### Finding the strain along [010] under uniaxial stress that gives Si3Ge5 (Cm) the wanted mean nearest-neighbour distance

Which strain along [010] under uniaxial stress gives Si3Ge5 (Cm) a mean nearest-neighbour distance of 2.3894 Å, within 0.0006 Å? Calculations with AM05 in SIESTA 5.4.2 settle this. We pick the answer from -3, -2, -1 and 0 %, because those are the only settings we can run.

Starting at 0 %, we obtain 2.4022 Å. With the value too high, we turn to −1 %, because stretching a crystal usually moves its atoms apart. This run gives 2.3979 Å. The linear estimate from the last two runs points to about −3.0 %, so we run the nearest setting, −3 %, and get 2.3893 Å. That is close enough to the target of 2.3894 Å, and the search ends.